Calculations with PBE in VASP are used to identify, among 11 single layers, a crystal with an ionisation energy of 6.5 eV, within 0.1 eV. Candidates are taken one at a time. Before these calculations, the structures had been relaxed with PBEsol.

The candidates and their band gaps, taken from earlier calculations, are as follows.

\begin{tabular}{lr}
\hline
candidate & band gap (eV) \\
\hline
GeSnSb4Te8 & 0.5 \\
SbP & 0.3 \\
TiSeS & 0.5 \\
W2MoO6 & 1.2 \\
W2MoS6 & 1.9 \\
IrBr3 & 1.8 \\
W2MoSe6 & 1.6 \\
W2MoTe6 & 1.2 \\
Zr4TeSeS6 & 0.3 \\
PbP & 0.7 \\
CrCl3 & 1.9 \\
\hline
\end{tabular}

Previous results for single layers show band gap and ionisation energy rising together in most cases, those with a larger band gap having a higher ionisation energy. This was used to direct the search.

The first calculation, for Zr4TeSeS6, yields an ionisation energy of 5.5 eV. Since the result is too low, W2MoO6 is chosen next for its larger band gap of 1.2 eV. Its calculated value is 6.4 eV. Its value lies within the tolerance, and it is thus the crystal sought.